## Identifying one of the crystals that contain silicon with a specified effective electron mass

Of 9 crystals that contain silicon, the one whose effective electron mass equals 0.62 mₑ to within 0.01 mₑ is to be identified. Calculations are done singly, with PBE using GPAW 26.7.0. All calculations start from geometries relaxed with PBEsol.

From previous calculations, the following values of the minimum direct gap are known for the candidates.

```
candidate  structure  minimum direct gap (eV)
HfSi2O6         C222                      5.3
SiGe3O8         Immm                      2.3
Si2SnC3         Imm2                      1.1
Si2SnO6         C222                      3.3
SiS2              C2                      2.4
Hf2SiGeO8       Cmm2                      2.7
SiGeSn2N4     Pmc2_1                      1.3
SiSnS4           I-4                      2.3
Si3GeC4           Cm                      2.8
```

In earlier work on crystals that contain silicon, crystals with a larger minimum direct gap have mostly shown a larger effective electron mass. The next candidate is chosen with this in mind.

First, SiS2 was calculated, giving 0.60 mₑ. The value lies below the target. The next calculation was for Hf2SiGeO8, which has a larger minimum direct gap (2.7 eV), and the result was 0.62 mₑ. The result matches the target of 0.62 mₑ, so this is the crystal that was looked for. The search took two runs.